**Finding the pressure that gives CsF (rock salt) a chosen volume per atom**

At which pressure does the volume per atom of CsF (rock salt) come to 24.12 Å³? The tolerance is 0.10 Å³. To answer this, I ran PBEsol calculations in VASP 6.6.1. The set of possible settings is 0, 1, 2 and 3 GPa, and no others can be run.

The search begins at 0 GPa. Here the result is 26.43 Å³. So far the result is too high. Since pressure lowers the volume per atom, the next setting should be 1 GPa. The run with 1 GPa gives 25.52 Å³. The last two runs define a straight line. This line reaches the target at roughly 2.5 GPa. The run at the nearest setting, 3 GPa, gives 24.13 Å³. This result is within the tolerance of the target. The search ends here.